**Finding the pressure for a target density in Ti2TaSnSe8 (P2/m)**

This run series determines the pressure at which the density of Ti2TaSnSe8 (P2/m) reaches 6.502 g/cm³, within 0.030 g/cm³. Each run is a PBE+D3(BJ) calculation in VASP 6.6.1. The available settings are limited to 0, 1, 2 and 4 GPa.

The first run is at 0 GPa. It gives 6.326 g/cm³. The current value is too low. It is known that pressure raises the density. The search therefore moves to 1 GPa, which gives 6.490 g/cm³. This value lies within the tolerance. The search is complete after two runs.